Calculations with PBE in VASP are used to find the biaxial strain in the (100) plane at which HfSi5Ge2C4 (Pmm2) has a mean nearest-neighbour distance of 2.0410 Å. A deviation of up to 0.0020 Å is accepted. The available settings are -1.6, -0.8, 0, +0.8 and +1.6 %, and no others can be run.

Starting at +1.6 %, the calculation gives 2.0730 Å.

The current result is too high, and stretching a crystal usually moves its atoms apart. The search therefore continues with +0.8 %, which gives 2.0654 Å.

A linear estimate from the last two runs points to about -1.77 %. The closest setting on offer is -1.6 %. It gives 2.0352 Å.

Drawing a straight line through the last two results puts the target near -1.14 %. The next run is at -0.8 %, the nearest setting available, and gives 2.0444 Å.

The target of 2.0410 Å lies between the results for -1.6 % and -0.8 %, which are neighbouring settings. Neither result is within the tolerance. The closer one is -0.8 %, with 2.0444 Å. A straight line between the two results reaches the target at about -1.10 %.

Below is a summary of all the runs, kept in the order in which they were done.

```
strain (%),mean nearest-neighbour distance (Å)
1.6,2.0730
0.8,2.0654
-1.6,2.0352
-0.8,2.0444
```